Tuning the volume per atom of SiGeSn2O8 (Cmmm) through the pressure

Our aim is to find the pressure at which SiGeSn2O8 (Cmmm) has a volume per atom of 10.24 Å³, within 0.02 Å³. To this end we carry out a series of PBEsol calculations in the unnamed plane-wave code. We should keep in mind that runs are possible only at 0, 2, 4 and 8 GPa.

The search opens with a run at 0 GPa, which gives 10.34 Å³. We know that pressure lowers the volume per atom. With the current value too high, this points us toward 4 GPa, and the run there gives 10.16 Å³.

If we draw a straight line through the last two results, it meets the target at roughly 2.2 GPa. We therefore run at 2 GPa, the closest setting available, and obtain 10.25 Å³. That falls within the tolerance, so no further runs are needed, and the search is complete after three runs.